Picking one of the films with (11-20) faces to match an ionisation energy

The aim is to find, among 12 films with (11-20) faces, one with an ionisation energy of 5.621 eV (tolerance 0.080 eV). Each candidate is calculated in turn with PBE0@PBE in GPAW. Before these calculations, all crystal structures were relaxed with PBE.

The table lists the band gap for each candidate, from previous calculations.

```
candidate	crystal structure	film	band gap (eV)
BaHgO2(11-20)	R-3m	6.3 Å	4.1
InAlSb2(11-20)	R3m	4.5 Å	2.4
GaAlSb2(11-20)	P3m1	4.4 Å	2.7
Al2SbP(11-20)	R3m	16.6 Å	1.7
Cd2TeSe(11-20)	P3m1	4.5 Å	3.6
K2Sn2SbAs(11-20)	P3m1	6.5 Å	1.4
Al3As2P(11-20)	P3m1	6.0 Å	1.7
SrMg2N2(11-20)	P-3m1	7.3 Å	2.3
MgCdTe2(11-20)	R3m	13.9 Å	3.0
CdGe2Te3(11-20)	–	13 Å, Cd at the surface	1.5
GaAlP2(11-20)	P3m1	5.8 Å	2.5
Ga3AlAs4(11-20)	P3m1	10.1 Å	2.5
```

The choice is guided by earlier results for films with (11-20) faces, where a larger band gap mostly came with a higher ionisation energy. Starting with Ga3AlAs4(11-20), the ionisation energy comes out as 5.889 eV. Too high, so next a crystal with a smaller band gap: SrMg2N2(11-20) (2.3 eV), which gives 4.509 eV. Below target, so the next candidate has a larger band gap: InAlSb2(11-20) at 2.4 eV. It gives 5.647 eV. That is close enough to 5.621 eV to be within the tolerance, so this crystal is the one sought.